**Finding the pressure that gives CoHSe2 (Cmcm) a set lattice parameter a**

At which pressure does the lattice parameter a of CoHSe2 (Cmcm) come to 3.44 Å? We accept results within 0.01 Å. The calculations use r2SCAN in VASP. The runs are limited to 0, 2.5, 5 and 10 GPa.

We begin with a run at 0 GPa. It gives 3.56 Å. The result was too high, so the setting had to change. From physics, pressure usually shortens the lattice parameters. This points to 5 GPa, which gave 3.50 Å.

From the last two runs, a straight line puts the target near 10.0 GPa. We use 10 GPa, which is nearest. This gives 3.44 Å. This is within the tolerance, and the search is finished.